The aim is to find, among 14 films that contain tungsten, one with a surface energy of 2.546 J/m², within 0.070 J/m². Candidates are calculated one by one with PBEsol in VASP.

The mean nearest-neighbour distance of every candidate is known from earlier calculations:

| candidate | crystal structure | film | mean nearest-neighbour distance (Å) |
|---|---|---|---|
| WSi2(110) | I4/mmm | 9.1 Å | 2.5234 |
| HfWO4(001) | P2_1 | 10.3 Å | 2.0047 |
| TaW2Mo(010) | Cmm2 | 11.3 Å | 2.7063 |
| ZrWC(11-20) | P3m1 | 7.8 Å | 2.1051 |
| HfNi4W(100) | C2/m | 15.6 Å | 2.5055 |
| W5Mo(010) | Cmmm | 4.5 Å | 2.5920 |
| Cu5W(10-10) | P6_322 | 3.9 Å | 2.4337 |
| TiWO4(010) | Cmmm | 6.9 Å | 1.9226 |
| TaW6(10-10) | R-3 | 6.8 Å | 2.6356 |
| WO2(001) | rutile | 4.0 Å | 1.9474 |
| ReW2(001) | Fmmm | 19.9 Å | 2.6716 |
| WMoN(110) | I4_1md | 7.5 Å | 2.0124 |
| W3Si4Ge2(001) | C2/m | 13.5 Å | 2.5580 |
| TiW(010) | Cmmm | 4.5 Å | 2.6016 |

Earlier results for films that contain tungsten show that a larger mean nearest-neighbour distance mostly goes with a higher surface energy. This guides the choice. The search starts with TiW(010), which gives 2.716 J/m². Too high, so the search moves to a smaller mean nearest-neighbour distance and takes WSi2(110) (2.5234 Å), which yields 2.526 J/m². This is the crystal the search was looking for.